### Which thickness of a film with (100) faces gives the mean nearest-neighbour distance we want for Pb3O4 (Pbam)

The question for this entry: at which thickness of a film with (100) faces does the mean nearest-neighbour distance of Pb3O4 (Pbam) reach 2.217 Å, within 0.001 Å? We answer it with PBEsol calculations in the unnamed code. Calculations can be done at 6.8, 10.2, 13.6 and 17 Å, and at no other setting.

The first run, at 10.2 Å, gives 2.223 Å. That is too high, and a single run does not tell us which way to go, so we make a second run at 13.6 Å. It gives 2.226 Å. The last step went the wrong way, so we go to the other side, to 6.8 Å. It gives 2.217 Å. That is within the tolerance, so the search ends here.